Among 12 crystals of space group P3m1, the aim is to find one with a minimum direct gap of 2.198 eV, within 0.200 eV, by calculating the minimum direct gap with HSE06 in VASP for one candidate after another. The crystal structures had been relaxed with PBEsol before these calculations. For every candidate the mean atomic mass is already known, as listed below.

```json
[
  {"candidate": "ZnBe3Se2S2", "mean atomic mass (u)": 39},
  {"candidate": "Zn3Hg3Se5S", "mean atomic mass (u)": 102},
  {"candidate": "MgZnHgTe3", "mean atomic mass (u)": 112},
  {"candidate": "Si5GeC6", "mean atomic mass (u)": 24},
  {"candidate": "ZnHgSe2", "mean atomic mass (u)": 106},
  {"candidate": "LuCuIN", "mean atomic mass (u)": 95},
  {"candidate": "Al2BP3", "mean atomic mass (u)": 26},
  {"candidate": "LaYSc2O6", "mean atomic mass (u)": 41},
  {"candidate": "BeSnS2", "mean atomic mass (u)": 48},
  {"candidate": "ZnSiN2", "mean atomic mass (u)": 30},
  {"candidate": "Al3Ga3SbAs5", "mean atomic mass (u)": 66},
  {"candidate": "HfSi5C6", "mean atomic mass (u)": 33}
]
```

The choice is guided by earlier results for crystals of space group P3m1: in these, a higher mean atomic mass mostly comes with a smaller minimum direct gap.

The search starts with Zn3Hg3Se5S, which gives 0.500 eV. With the result below the target, BeSnS2 is chosen for its lower mean atomic mass of 48 u. It gives 1.246 eV. Since the result is too low, the next candidate has a lower mean atomic mass. This is Al2BP3, at 26 u, and it gives 2.065 eV. The crystal thus meets the target within the tolerance, and the search ended.